Candidates from a set of 11 crystals of space group P4/mmm are calculated in turn, with PET-OMat-S in UPET, until one has a transverse speed of sound within 0.10 km/s of 2.79 km/s.

Earlier calculations give the mean nearest-neighbour distance for every candidate. The values are as follows.

```
candidate    mean nearest-neighbour distance (Å)
HfAlC2                                     2.214
NiIr                                       2.600
AlCu                                       2.620
CoCuSn4                                    2.724
HfTiC2                                     2.247
Sr2TiCrO6                                  2.112
Al6CoPtRu4                                 2.570
In2NiSn                                    2.869
ZrTi2NbN4                                  2.166
Fe3Pd2Pt                                   2.685
Fe2Ni2Pt5Si                                2.624
```

In earlier results for crystals of space group P4/mmm, the mean nearest-neighbour distance and the transverse speed of sound mostly move in opposite directions: a larger mean nearest-neighbour distance comes with a lower transverse speed of sound. The search uses this.

The calculation for ZrTi2NbN4, the first candidate, yields 4.64 km/s. To bring the value down, a candidate with a larger mean nearest-neighbour distance is taken: Al6CoPtRu4, at 2.570 Å. The result is 3.35 km/s. The last two results, taken on a straight line, point to a mean nearest-neighbour distance near 2.745 Å. The next candidate is therefore CoCuSn4, at 2.724 Å, which gives 1.74 km/s. By a linear estimate from the last two results, the target corresponds to a mean nearest-neighbour distance near 2.624 Å. Fe2Ni2Pt5Si, with 2.624 Å, is the closest remaining candidate and gives 1.96 km/s. A value below the target calls for a smaller mean nearest-neighbour distance. The choice is NiIr, whose mean nearest-neighbour distance is 2.600 Å, and its result is 2.75 km/s. The result matches the target of 2.79 km/s within the tolerance. This crystal is the one looked for.